**Matching a wanted minimum direct gap across films that contain silicon**

The task is to find, among 13 films that contain silicon, a crystal whose minimum direct gap is 2.26 eV within 0.10 eV. Each candidate is calculated in turn with PBE, using VASP 6.6.1. From earlier calculations, the candidates have the following mean nearest-neighbour distances:

| candidate | crystal structure | film | mean nearest-neighbour distance (Å) |
|---|---|---|---|
| SiO2(100) | P4_12_12 | 5.1 Å | 1.637 |
| Si7Te2S12(110) | – | 14 Å, Te at the surface | 2.162 |
| SrCaSi(001) | Pnma | 9.1 Å | 3.038 |
| Si2N2O(010) | Cmc2_1 | 11.1 Å | 1.660 |
| HfSiO4(010) | Cmmm | 13.1 Å | 1.857 |
| Y2Si2O7(110) | C2/m | 5.4 Å | 1.746 |
| Si5S2O8(001) | – | 9 Å, S at the surface | 1.667 |
| Si4SeO7(010) | – | 9 Å, Se at the surface | 1.643 |
| SiGeO4(100) | Cmmm | 9.2 Å | 1.784 |
| ZnSiP2(11-20) | P3m1 | 3.8 Å | 2.200 |
| MgSiN2(010) | Pna2_1 | 6.5 Å | 1.780 |
| Cd2Si2As3P(11-20) | – | 8 Å, P at the surface | 2.375 |
| ZrSiN2O(010) | Cc | 11.5 Å | 1.728 |

Guide for the search: in earlier results for films that contain silicon, a larger mean nearest-neighbour distance mostly came with a smaller minimum direct gap.

Starting with ZnSiP2(11-20), the minimum direct gap comes out as 1.87 eV.

The result is too low. With a smaller mean nearest-neighbour distance of 2.162 Å, Si7Te2S12(110) is next and gives 1.71 eV.

For Si7Te2S12(110), the result lies further from the target than before. This shows that the mean nearest-neighbour distance does not determine everything. Since the value lies below the target, HfSiO4(010) is chosen for its smaller mean nearest-neighbour distance of 1.857 Å. Its result is 1.64 eV.

The rule of thumb fails for HfSiO4(010), whose result moved away from the target. The mean nearest-neighbour distance is therefore not the only thing that counts. With the result too low, we chose Si5S2O8(001), whose mean nearest-neighbour distance of 1.667 Å was smaller. Its calculation gave 2.95 eV.

From a straight line through the two latest results, the target lies at a mean nearest-neighbour distance of roughly 1.767 Å. We take MgSiN2(010), with 1.780 Å, and obtain 2.95 eV.

This is too high, so the next candidate has a larger mean nearest-neighbour distance: SiGeO4(100), at 1.784 Å. It gives 2.31 eV.

Its value matches the target of 2.26 eV within the tolerance, so this is the crystal we were looking for.